Choice of pressure for a target minimum direct gap of Si3GeO8 (Pmmm)

The aim is to find the pressure at which the minimum direct gap of Si3GeO8 (Pmmm) reaches 4.603 eV, within 0.030 eV. Calculations with PBEsol in Quantum ESPRESSO 7.5 are used. Only the settings 0, 5, 10 and 15 GPa are accessible to the calculations.

The first run, at 0 GPa, gives 3.897 eV. With the value of the first run too low at the extreme setting, the search can proceed in one direction only. It continues with 10 GPa, giving 4.368 eV.

The last two runs, joined by a straight line, point to about 15.0 GPa. The nearest setting, 15 GPa, gives 4.587 eV. This satisfies the target within tolerance, and the search ends.

All runs described above, in the order performed:

<table>
<tr><th>pressure (GPa)</th><th>minimum direct gap (eV)</th></tr>
<tr><td>0</td><td>3.897</td></tr>
<tr><td>10</td><td>4.368</td></tr>
<tr><td>15</td><td>4.587</td></tr>
</table>